For Sr7CaTi8O24 (Pm-3m), we search for the biaxial strain in the (111) plane that brings the strain normal to the plane to 0.612 %, accepting any result within 0.060 %. All runs use PET-OMat-S in UPET 0.3.1. Runs are available at -1, -0.5, +0.5 and +1 % and at no other settings.

The search opens with a run at +0.5 %, which gives -0.285 %.

The value obtained so far is too low. Since a crystal that is stretched in a plane usually gets thinner across it, the next run uses -1 %, which gives 0.652 %.

That is within the tolerance, and the search stops here, after two runs in total.

An interpolation between the runs suggests that the value would be exactly 0.612 % at about -0.936 %.